The biaxial strain in the (001) plane at which AlGaO3 (Cm) attains a given band gap

At what biaxial strain in the (001) plane does the band gap of AlGaO3 (Cm) come to 2.97 eV, within 0.01 eV? This is settled by calculations with PBEsol in VASP 6.6.1. Calculations are available only at -0.75, 0, +0.75 and +1.5 %.

The search starts at +0.75 %, which gives 3.05 eV. Since the value is too high and one run leaves the direction open, the next run is at -0.75 %, giving 3.18 eV.

A linear estimate from the last two runs puts the target near +1.67 %. The closest setting available is +1.5 %, which gives 2.97 eV. With this value inside the tolerance, no further runs are needed.